Which of 11 crystals of two elements has a longitudinal speed of sound of 4.1 km/s, within 0.1 km/s? The longitudinal speed of sound is calculated with CHGNet 0.3.0 in the chgnet package, one candidate at a time. We already know the mean atomic mass of all candidates. Here it is:

```
candidate     structure  mean atomic mass (u)
HfRu          CsCl type                 139.8
NbN              I4_1md                  53.5
Mg2Sn      antifluorite                  55.8
AlCo          CsCl type                  43.0
YHg           CsCl type                 144.7
CrN           rock salt                  33.0
LaPb3        Cu3Au type                 190.1
Fe3Sn        Cu3Au type                  71.6
GaNi3        Cu3Au type                  61.5
Mg2Ni      antifluorite                  35.8
SnO2           P4_2/mnm                  50.2
```

Earlier results for crystals of two elements show a pattern. Those with a higher mean atomic mass mostly have a lower longitudinal speed of sound. That helps steer the search. The first candidate is NbN. Its longitudinal speed of sound comes out at 8.3 km/s. The result is too high. The next pick is LaPb3, with a higher mean atomic mass of 190.1 u. It returns 2.4 km/s. Drawing a straight line through the last two results suggests a mean atomic mass of about 150.7 u. Next is YHg, which comes nearest with 144.7 u. It returns 2.8 km/s. That is too low, so the next candidate should have a lower mean atomic mass. The choice is Fe3Sn, whose mean atomic mass is 71.6 u. It gives 4.2 km/s. That makes this crystal the answer. It took four runs to find it.